**Al2O3 (R3m): strain along [11-20] under uniaxial stress needed for a given band gap**

At which strain along [11-20] under uniaxial stress does the band gap of Al2O3 (R3m) reach 4.00 eV, within 0.01 eV? PBE calculations in GPAW answer this. The answer is limited to the computed settings, which are -1.5, -0.75, 0, +0.75 and +1.5 %.

A first calculation at 0 % yields 4.02 eV. Since the result exceeds the target and a single run cannot show the direction, +1.5 % is tried next. The result is 3.96 eV. The last two results, joined by a straight line, point to about +0.50 %. At +0.75 %, the nearest setting, the result is 3.99 eV. With this run the target of 4.00 eV is reached within the tolerance, after three runs in all.